Adjusting the biaxial strain in the (0001) plane to reach a set density in Ti (hcp)

We sought the biaxial strain in the (0001) plane at which the density of Ti (hcp) reaches 4.558 g/cm³ to within 0.005 g/cm³, using PBE calculations in VASP 6.6.1. Runs are available at -1, -0.5, 0, +0.5 and +1 % and at no other settings.

The first calculation, at +1 %, gave 4.543 g/cm³.

The next setting, +0.5 %, was selected on physical grounds: the value so far was too low, and stretching a crystal usually lowers its density. This run gave 4.569 g/cm³. No setting met the tolerance. The target of 4.558 g/cm³ lies between the results for +0.5 % and +1 %, which are neighbouring settings, but neither result is close enough. The nearer of the two is +0.5 %, with 4.569 g/cm³, and linear interpolation between them places the target at about +0.71 %.